### Finding the share of Te replaced by Se that gives CdTe (zinc blende) a chosen Debye temperature

For CdTe (zinc blende), the Debye temperature should reach 164.51 K, within 1.00 K. The task is to find the share of Te replaced by Se at which this happens. Each run is a PBE calculation in GPAW. The set of possible settings is 0, 25, 50, 75 and 100 %, and no others can be run.

A first run is made at 0 %. It gives 159.50 K. The first result, taken at the outermost setting, was under the target. The search can only move one way from there, so 50 % followed, giving 169.20 K. A linear estimate from the last two runs puts the target near 26 %. The closest setting I can use is 25 %. The result there is 163.93 K. This result is within the tolerance of the target. The search ends here.